# Search for the volume per atom that gives SrTe (rock salt) a target band gap

The question is at which volume per atom the band gap of SrTe (rock salt) reaches 1.73 eV, within 0.02 eV. Calculations with BLYP in VASP 6.6.1 answer it. Runs are possible only at the following settings: 33.855, 35.402, 39.119, 39.65 and 39.917 Å³.

At 39.119 Å³, the first run gives 1.96 eV. This value is too high. One run does not show which way to go. A second run is therefore made at 39.917 Å³. It gives 2.00 eV.

A straight line through the last two runs reaches the target at about 34.53 Å³. The nearest available setting is 33.855 Å³. It gives 1.59 eV. Drawing a straight line through the last two runs puts the target at about 35.92 Å³. The run is made at 35.402 Å³, as close as possible. It gives 1.72 eV. This matches the target of 1.73 eV closely enough. The search ends.